This entry determines, by calculations with PBE in CP2K 2026.2, the biaxial strain in the (010) plane that brings the minimum direct gap of Zn2Sn2AsP3 (C2) to 0.40 eV within 0.01 eV. Runs can be performed only at -1, 0, +1 and +2 %.

The first calculation, at +1 %, yields 0.35 eV.

Since the result is too low and its trend with the setting is not yet known, a further run follows at 0 %, with 0.40 eV. The result meets the target within the tolerance, and the search stops here, after two runs.